The defect formation energy of point defects in crystals that contain tin and the choice of a suitable crystal

Among 9 point defects in crystals that contain tin, one is sought whose defect formation energy equals 2.54 eV within 0.30 eV. The candidates are calculated one after the other with PBEsol in the unnamed code.

Earlier calculations give the following values of outward shift of the neighbours for the candidates.

| candidate | crystal structure | defect | mean outward shift of neighbours (Å) |
|---|---|---|---|
| Sn4TeS7 | – | S vacancy (site 3 of 3), sheet, cell of 35 atoms | 0.33 |
| CdSn3Se4 | R-3m | Cd-on-Sn antisite (site 2 of 2), cell of 32 atoms | -0.09 |
| Ba2ZrSnO6 | P4/mmm | O vacancy (next to 2 Zr), cell of 29 atoms | 0.00 |
| NiCuAgSn | P2_1/m | Cu vacancy, cell of 31 atoms | -0.04 |
| Si3Ge3SnC | Pmm2 | Ge-on-Sn antisite, cell of 32 atoms | -0.15 |
| SnPb4TeSe4 | Cm | Sn-on-Se antisite (site 2 of 4), cell of 30 atoms | 0.01 |
| CuPd2Sn | P4/mmm | Cu-on-Sn antisite, cell of 32 atoms | -0.05 |
| SiGe2Sn | P3m1 | Si-on-Ge antisite (site 4 of 4), cell of 32 atoms | -0.04 |
| Ba3Sn2PbO9 | P-3m1 | Ba vacancy (site 2 of 2), cell of 29 atoms | 0.07 |

Among point defects in crystals that contain tin, a larger outward shift of the neighbours has in earlier results mostly gone with a higher defect formation energy, and the search is guided accordingly.

For the Ba vacancy in Ba3Sn2PbO9, the first candidate, the calculation gives 9.35 eV. To lower the result, the search moves to a smaller outward shift of the neighbours: the Ge-on-Sn antisite in Si3Ge3SnC, with -0.15 Å, gives -0.34 eV. The last two results suggest, by a linear estimate, an outward shift of the neighbours of about -0.08 Å. The Cd-on-Sn antisite in CdSn3Se4 is closest among those left, at -0.09 Å. It yields 0.08 eV. The value is too low. Taking the Sn-on-Se antisite in SnPb4TeSe4 next, whose outward shift of the neighbours is 0.01 Å and thus larger, gives 2.47 eV. As this agrees with the target value of 2.54 eV within the tolerance, this crystal is the one sought.